We seek the biaxial strain in its plane at which the film height of GeSn3Se7S (single layer) comes to 3.357 Å, within 0.004 Å. Each run is a calculation with PBE in VASP. Runs are possible at -1, 0, +1 and +2 % and at no other setting.

A first calculation at +1 % gives 3.297 Å. This is too low. One run does not show which way to go, so a second run follows at 0 %. It gives 3.326 Å.

The last two runs define a straight line. It meets the target at roughly -1.1 %, so the next run is at -1 %. The value is 3.355 Å. The tolerance is satisfied. The search therefore ends.